Search over biaxial strain in the (001) plane for a chosen mean nearest-neighbour distance of BaSrZrSnO6 (F-43m)

For BaSrZrSnO6 (F-43m), the biaxial strain in the (001) plane giving a mean nearest-neighbour distance of 2.242 Å, to within 0.002 Å, was sought through a series of calculations with PBEsol in VASP 6.6.1. The runs were restricted to the following settings: -1.2, 0, +1.2 and +2.4 %.

At 0 %, the starting point, the result was 2.228 Å. The value so far was too low. Since stretching a crystal usually moves its atoms apart, the next run used +1.2 %, which gave 2.235 Å. The straight line through the two most recent results crossed the target near +2.4 %. At +2.4 %, the nearest available setting, the result was 2.243 Å. The target of 2.242 Å was thereby met within the tolerance, and the search ended after three runs.